Selecting from point defects in crystals that contain arsenic by change in volume per atom

Here the search runs over 14 point defects in crystals that contain arsenic, seeking a change in volume per atom of 4.9 % within 0.3 %. We compute one candidate at a time, with rev-vdW-DF2 in VASP. For reference, the table below lists the distance to the site's neighbours of every candidate, taken from earlier calculations.

```
candidate   crystal structure                                              defect  mean distance to neighbours (Å)
Ge2BiAsTe5               P3m1                                               5% Br                             3.12
Ga2AsBr                   R3m     25% S, −0.5% biaxial strain in the (0001) plane                             2.43
As                       R-3m  3.12% Pb, +2.4% biaxial strain in the (0001) plane                             2.83
Ge2SbAsTe5               P3m1                                               20% I                             3.33
As4SeS                   P3m1                           I-doped, cell of 36 atoms                             3.06
Fe2AsCl                  P4mm                                               25% S                             2.22
CrAsBr                   P3m1                          Se-doped, cell of 27 atoms                             2.41
As5P                     Aem2                          Te-doped, cell of 36 atoms                             2.74
BAs                     P-6m2                                              25% Ge                             1.98
Bi4As2Se3               P-3m1                          Ge-doped, cell of 36 atoms                             2.96
Ge2As2Te5               P-3m1                                            12.5% Si                             2.91
TiZnAs2S8                  C2                                             12.5% P                             2.24
WAsI                       Pm                                            12.5% Nb                             2.84
Fe2AsI                   P4mm                                              25% Sn                             2.64
```

Among point defects in crystals that contain arsenic, a larger distance to the site's neighbours has mostly gone together with a larger change in volume per atom in earlier results, and we use this to choose. For the first candidate, Ge2As2Te5 with 12.5% Si, the calculation gives −1.2 %. The value is below the target, so we turn to a crystal with a larger distance to the site's neighbours. For Ge2SbAsTe5 with 20% I, at 3.33 Å, the result is 5.1 %. The search is therefore over: this crystal meets the requirement.